### Finding the biaxial strain in the (001) plane that gives FeCo (Pmm2) the density we want

We run LAMMPS with MEAM on FeCo (Pmm2) and change the biaxial strain in the (001) plane until the density lands on 8.443 g/cm³, within 0.020 g/cm³. Here the calculations cover -3, -2, -1 and 0 % and no other settings.

At 0 %, our first calculation gives 8.323 g/cm³.
Right now we are too low. Here the physics helps: stretching a crystal usually lowers its density. That points us to -1 %, which gives 8.432 g/cm³.
We are within the tolerance now, so we can stop. In total it takes two runs.